Which of 9 crystals of two elements has an isotopically pure lattice thermal conductivity at 300 K of 56.3 W/(m K), within 3.0 W/(m K)? I calculated the isotopically pure lattice thermal conductivity at 300 K for one candidate at a time, using r2SCAN in VASP 6.6.1. The transverse speed of sound for each candidate, from earlier calculations:

| candidate | structure | transverse speed of sound (km/s) |
|---|---|---|
| ZnO | rock salt | 3.201 |
| SiGe | zinc blende | 4.020 |
| SiO2 | P3_221 | 4.109 |
| SnO2 | rutile | 3.794 |
| Si7Ge | I-42m | 4.984 |
| AlP | wurtzite | 4.643 |
| Si7Ge | Amm2 | 4.983 |
| Si5Sn | P3m1 | 4.217 |
| Si7Sn | Amm2 | 4.464 |

Earlier results for crystals of two elements point to a rule that holds for most of them: a higher transverse speed of sound goes with a higher isotopically pure lattice thermal conductivity at 300 K. The candidates were picked on that basis.

The search begins with Si7Ge (Amm2), whose isotopically pure lattice thermal conductivity at 300 K is 82.3 W/(m K). Since the value is too high, the next choice is AlP, whose transverse speed of sound is lower at 4.643 km/s. The result is 97.0 W/(m K). Against the rule of thumb, AlP moved the value away from the target. The transverse speed of sound evidently does not decide alone. I continued from there. Since the value is too high, the next choice is Si5Sn, whose transverse speed of sound is lower at 4.217 km/s. The result is 54.8 W/(m K). This is the crystal I was looking for, so the search ends here.